Crystals that contain indium screened for a target shear modulus

Task: among 14 crystals that contain indium, find one with a shear modulus of 86.51 GPa ± 3.00 GPa. Candidates are calculated one by one with PET-OMAD-S in UPET 0.3.1. The table below lists the formation energy for each candidate, as obtained in earlier calculations.

| candidate | formation energy (eV/atom) |
|---|---|
| GaIn2BAs4 (I-4) | −0.10 |
| YScInN3 (Cmmm) | −1.20 |
| Ga3In3As2P4 (Cm) | −0.26 |
| Al3In3AsP5 (Cm) | −0.35 |
| Ga3InSbAs3 (Cm) | −0.21 |
| HfInIrRu (F-43m) | −0.58 |
| Al2InAs3 (P3m1) | −0.33 |
| Sc4GaInN6 (C2/m) | −1.35 |
| Ga3In2P5 (Imm2) | −0.31 |
| Ga3In4Sb7 (R3m) | −0.08 |
| AlGaIn6N8 (Pm) | −0.21 |
| AlGaInN3 (Cc) | −0.70 |
| Y2InN3 (Immm) | −1.19 |
| YInN2 (C2/m) | −0.85 |

Among crystals that contain indium, earlier results indicate that a higher formation energy mostly goes with a lower shear modulus. The choice of candidates was guided by this.

The search begins with Al3In3AsP5, which gives 33.67 GPa.

The value falls short of the target. A lower formation energy is chosen, that of YInN2 (−0.85 eV/atom), giving 93.62 GPa.

A straight line through the last two results puts the target at a formation energy of about −0.79 eV/atom. Of those left, AlGaInN3 comes nearest (−0.70 eV/atom) and gives 85.69 GPa.

This result meets the target of 86.51 GPa, so the crystal sought has been found, after three runs.